### Crystals that contain bismuth: selection of a crystal with a given mean nearest-neighbour distance

A crystal with a mean nearest-neighbour distance of 2.699 Å, within a tolerance of 0.040 Å, is sought among 13 crystals that contain bismuth. Calculations are performed one crystal at a time, with PBEsol+D3 in SIESTA 5.4.2. The table below lists the candidates together with their mean atomic mass, which is available beforehand.

| candidate | structure | mean atomic mass (u) |
|---|---|---|
| Bi2Te3 | R-3m | 160.15 |
| BiSbTe3 | R3m | 142.71 |
| GaIn3Bi2As2 | P-4m2 | 122.75 |
| BiSI | Pnma | 122.65 |
| AgBiPCl | R3m | 95.82 |
| AlIn4BiP4 | Cm | 81.91 |
| KLiBi2O6 | R32 | 56.00 |
| CaMg2Bi2 | P-3m1 | 101.33 |
| AlBiO3 | cubic perovskite | 56.79 |
| KBiO3 | R-3c | 59.21 |
| LiBiO3 | R-3c | 52.78 |
| CsNa2Bi | Heusler | 96.97 |
| BiSbTe3 | P3m1 | 142.71 |

Among crystals that contain bismuth, a higher mean atomic mass has mostly been found together with a larger mean nearest-neighbour distance in earlier results, and the search is guided accordingly.

A first calculation for AlIn4BiP4 gave a mean nearest-neighbour distance of 2.515 Å. To bring the value up, the next pick had a higher mean atomic mass. It was AgBiPCl, whose mean atomic mass was 95.82 u, and the result was 2.714 Å. The result lies within the tolerance, and the crystal is taken as the one that was looked for.